Using GPAW 26.7.0 with r2SCAN, we calculate the electron affinity of 12 films that contain cadmium one at a time until one comes within 0.1 eV of 4.5 eV.

The table below summarizes what earlier calculations give for the band gap of each candidate.

\begin{tabular}{lrrr}
\hline
candidate & crystal structure & film & band gap (eV) \\
\hline
Cd3SeS2(110) & Cmc2\_1 & 18.8 Å & 1.7 \\
MgZn2CdS4(010) & Cm & 9.8 Å & 2.9 \\
Na4ZnCdS4(001) & I222 & 21.8 Å & 2.7 \\
ZnCdHgTe3(11-20) & P3m1 & 4.5 Å & 2.1 \\
MgCdS2(11-20) & P3m1 & 6.1 Å & 3.0 \\
Cd2PCl(11-20) & R3m & 10.8 Å & 1.2 \\
Cd2SeS(11-20) & P3m1 & 4.2 Å & 2.6 \\
CdZnS2(11-20) & P3m1 & 7.9 Å & 2.6 \\
Cd3Se2S(010) & Cmc2\_1 & 3.7 Å & 2.2 \\
CdPbTeS(11-20) & R3m & 6.3 Å & 2.2 \\
CdHgSeS(11-20) & P3m1 & 8.5 Å & 1.6 \\
MgCdTe2(11-20) & P3m1 & 6.9 Å & 2.6 \\
\hline
\end{tabular}

Among films that contain cadmium, earlier results indicate that the band gap and the electron affinity tend to move in opposite directions. This is used to guide the choice.

We begin with Na4ZnCdS4(001), whose electron affinity comes out as 2.4 eV. Since the result is below the target, the next candidate should have a smaller band gap. We pick CdHgSeS(11-20) (1.6 eV), which gives 4.5 eV. This is the crystal we were looking for, so the search stops here.